Among 15 crystals that contain sodium, we seek one with a formation energy of −1.743 eV/atom (within 0.100 eV/atom). Candidates are calculated singly, with MS2 in VASP, until one meets this. The following table shows the volume per atom of the candidates, as found in earlier calculations.

```
candidate            structure  volume per atom (Å³)
NaNbO3        cubic perovskite                 12.67
Na3Sb                 P6_3/mmc                 28.50
K3NaW2O6                   P-3                 20.49
RbNaBeF4                  P6_3                 16.34
K3NaTe2O6                  P-3                 18.47
K5NaSb2                   P3m1                 40.89
NaNdMgHg                 F-43m                 26.69
K3NaSe2O6                  P-3                 17.33
K2NaSb                  P6_3mc                 38.87
Na2NiF6                  Fm-3m                 11.72
NaTaO3        cubic perovskite                 12.29
Na2TaNbO6                  R-3                 11.94
CsRbNa2Be2F8                P3                 17.12
NaSbO3        cubic perovskite                 11.95
NaLaTi2O6                I-42m                 11.52
```

Earlier results for crystals that contain sodium show that those with a larger volume per atom mostly have a higher formation energy. This guides the choice of the next candidate.

The search begins with RbNaBeF4, for which the calculation gives −3.023 eV/atom. Since the value falls short of the target, the next candidate should have a larger volume per atom. This is Na3Sb, at 28.50 Å³, which yields −0.449 eV/atom. Assuming a straight line through the last two results gives an estimated volume per atom of 22.39 Å³. Of the candidates still open, K3NaW2O6, with 20.49 Å³, is closest. It gives −1.774 eV/atom. This crystal meets the requirement, and the search is complete.